Using MACE-MPA-0 in MACE 0.3.16, we calculate the elastic constant C11 of 13 crystals of space group I4/mmm one at a time until one comes to 45.7 GPa, within 9.0 GPa.

Earlier calculations give the following values of volume per atom for the candidates.

```
candidate   volume per atom (Å³)
SrO2                      14.756
Fe2Pd                     13.436
MgAu2                     18.245
AsP4                      17.697
BaRu2Bi2                  25.506
Y2CoO4                    12.297
ZnCd2N2                   14.947
SrSi2                     28.129
AgW4                      16.362
Sc2Ga2As3N                18.121
NbPt2                     16.718
TaW3Si8                   13.667
HoOs2Ge2                  18.031
```

The choice is guided by what earlier results show for crystals of space group I4/mmm, namely that a larger volume per atom mostly comes with a lower elastic constant C11. Our first choice is TaW3Si8. Its elastic constant C11 is 561.9 GPa. To bring the value down, we pick SrSi2, whose volume per atom of 28.129 Å³ is larger. This yields 51.7 GPa. This result is within the tolerance of the target value, so the search stops, having needed two runs.